Which shear strain between [11-20] and [1-100] brings the mean nearest-neighbour distance of WMo3N4 (P-6m2) to 2.1356 Å? We accept anything within 0.0007 Å. To find out, we run PET-OMAD-S in UPET. There are runs at 0, +1.2, +2.4 and +3.6 %. Those are the only settings we can use.

Start with 0 %. The value comes out at 2.1406 Å. With the extreme setting yielding an excessive value in the first run, the remaining candidates all lie on a single side. The subsequent calculation at +1.2 % returns 2.1377 Å.

Draw a straight line through the last two runs. It hits the target at about +2.1 %. The nearest setting we can use is +2.4 %, and it gives 2.1343 Å. So no available setting meets the target of 2.1356 Å. The neighbours +1.2 % and +2.4 % bracket it. Both results miss the tolerance. The nearer one is +2.4 %, giving 2.1343 Å. A linear estimate puts the target at about +1.9 %.

Here are all the runs from above, in the order they were made.

| strain (%) | mean nearest-neighbour distance (Å) |
|---|---|
| 0 | 2.1406 |
| 1.2 | 2.1377 |
| 2.4 | 2.1343 |